Finding the biaxial strain in the (001) plane that gives WMoO6 (P4/nmm) a chosen in-plane stress

The question here is at which biaxial strain in the (001) plane the in-plane stress of WMoO6 (P4/nmm) comes to 11.7 GPa, to within 1.0 GPa. Calculations with PET-OMat-S in UPET are used to find it. For this question, results are available only for -3, -1.5, +1.5 and +3 %.

We start with −3 % and obtain −10.7 GPa. The result is too low. Physics helps with the next choice here: more stretching needs more tensile stress. Following this, we move to +1.5 %, which gives 6.2 GPa. By a linear estimate through the last two runs, the target lies near +3.0 %. The run at +3 %, the nearest available setting, gives 11.9 GPa. Since this falls within the tolerance, the search ends after three runs.

The following table gathers every run discussed so far, listed in the order in which they were performed.

```
strain (%)  in-plane stress (GPa)
−3                          −10.7
1.5                           6.2
3                            11.9
```